### A survey of crystals that contain germanium for a chosen effective electron mass

Which of 9 crystals that contain germanium has an effective electron mass of 0.29 mₑ, within 0.01 mₑ? The effective electron mass is determined for one candidate at a time with GPAW using SCAN. The crystal structures used here had previously been relaxed with PBE.

The band gap of each candidate is known from earlier calculations and is listed in the following table.

```
candidate  structure  band gap (eV)
Rb2GeF6        P-3m1          6.507
ZrTiGe2O6      Fm-3m          1.821
Mg2GeSnO6         R3          2.829
HfGeO4          P2/c          3.814
SiGeO4         F-43m          4.754
HfGeO4          Cmmm          1.952
MgGeN2          P3m1          0.346
HfGeO4         P-4m2          1.324
Hf2SiGeO8       Immm          2.057
```

The choice of candidates was guided by earlier results for crystals that contain germanium, in which a larger band gap is mostly accompanied by a larger effective electron mass.

Beginning with HfGeO4 (P-4m2), one obtains an effective electron mass of 0.27 mₑ. Since the target is undershot, the next candidate is ZrTiGe2O6, whose band gap is larger at 1.821 eV, and it returns 0.29 mₑ. The crystal thus satisfies the requirement, and the search concluded after two runs.